Finding the right mean nearest-neighbour distance among crystals of two elements

Which of 12 crystals of two elements has a mean nearest-neighbour distance of 2.79 Å, within 0.01 Å? We calculate the mean nearest-neighbour distance with EAM in LAMMPS, one candidate at a time.

For each candidate we already know the mean atomic mass. The table lists it.

| candidate | mean atomic mass (u) |
|---|---|
| FeCo2 (P-6m2) | 57.90 |
| TaCu5 (P6_322) | 83.11 |
| Ni4Pd (C2/m) | 68.24 |
| Zr2Ta (P3m1) | 121.13 |
| TaW (I4_1/amd) | 182.39 |
| CuAg3 (P6_3/mmc) | 96.79 |
| Fe3Co (Immm) | 56.62 |
| WMo3 (Cmmm) | 117.92 |
| WMo (Pmmm) | 139.90 |
| FeCo2 (C2/m) | 57.90 |
| Fe2Ni5 (R-3m) | 57.88 |
| Ni5Cu3 (I4/mmm) | 60.51 |

Among crystals of two elements, a higher mean atomic mass mostly goes with a larger mean nearest-neighbour distance, according to earlier results. That helps us pick the next candidate. First candidate: WMo. Its mean nearest-neighbour distance is 2.74 Å. Too low. The next candidate should have a higher mean atomic mass. We choose TaW, whose mean atomic mass is 182.39 u, and get 2.79 Å. This is the crystal we were looking for.